The aim is to find a crystal among 13 crystals of space group I-4 whose elastic constant C12 is 78.41 GPa, accurate to 6.00 GPa. Candidates are run one at a time with SevenNet-l3i5 in SevenNet. From previous calculations, the mean nearest-neighbour distance of each candidate is as follows.

| candidate | mean nearest-neighbour distance (Å) |
|---|---|
| Na2AlBSe4 | 2.347 |
| BaSrTiSnO6 | 2.154 |
| AlGaCdTe4 | 2.693 |
| ZnHg4Te4Se | 2.713 |
| Si4GeC5 | 1.907 |
| MgCdPb2N4 | 2.162 |
| MgZnSiGeP4 | 2.324 |
| YNbSi2O8 | 1.752 |
| Si4PbC5 | 1.930 |
| CdHg4Te4Se | 2.809 |
| Si4SnC5 | 1.926 |
| HfGe2SnO8 | 1.851 |
| GeCO4 | 1.466 |

For crystals of space group I-4, previous results suggest that the elastic constant C12 is usually lower when the mean nearest-neighbour distance is larger. This steers the search.

A first calculation, for Na2AlBSe4, yields an elastic constant C12 of 26.69 GPa. Since the value is too low, a crystal with a smaller mean nearest-neighbour distance comes next. That is Si4PbC5, at 1.930 Å, and it yields 103.91 GPa. The linear estimate from the last two results is a mean nearest-neighbour distance of about 2.068 Å. The closest remaining candidate is BaSrTiSnO6, at 2.154 Å, which gives 76.70 GPa. That matches the target of 78.41 GPa, and the search stops after three runs.